**Search over the biaxial strain in the (001) plane for a desired band gap of YbSe (rock salt)**

Which biaxial strain in the (001) plane gives YbSe (rock salt) a band gap of 2.708 eV, within 0.006 eV? To find out, we ran HSE06 calculations in VASP at several settings. These calculations start from structures that had previously been relaxed with PBEsol. Only the settings 0, +1, +2 and +3 % were available for the runs.

Starting at 0 %, we obtain 2.623 eV. The starting setting was at one end of the range, and the value it produced is too low. This leaves only settings on one side to try. We therefore continue with +1 %, which yields 2.666 eV. From a straight line through the latest two values, the target falls at roughly +2.0 %. Running the nearest setting, +2 %, gives 2.708 eV. Since this matches the target of 2.708 eV within the tolerance, no further runs are needed.

The complete set of runs, in order of execution, is given in the table that follows.

```
strain (%)  band gap (eV)
0                   2.623
1                   2.666
2                   2.708
```